# What pressure brings the lattice parameter a of LaN (rock salt) to a target value

Using vdW-DF3-opt2 in Quantum ESPRESSO, I searched for the pressure at which LaN (rock salt) has a lattice parameter a of 5.2338 Å, within 0.0050 Å. As for the grid, it covers 0, 3, 6 and 9 GPa and nothing in between, since no other settings could be run.

A first run at 0 GPa yields 5.2728 Å. Here the physics helps: pressure usually shortens the lattice parameters. With the current value too high, the search moves to 6 GPa, giving 5.2009 Å. Drawing a straight line through the last two points puts the target near 3.3 GPa. At 3 GPa, the closest setting available, the result is 5.2355 Å. With that, the target is met within tolerance and no further runs are needed.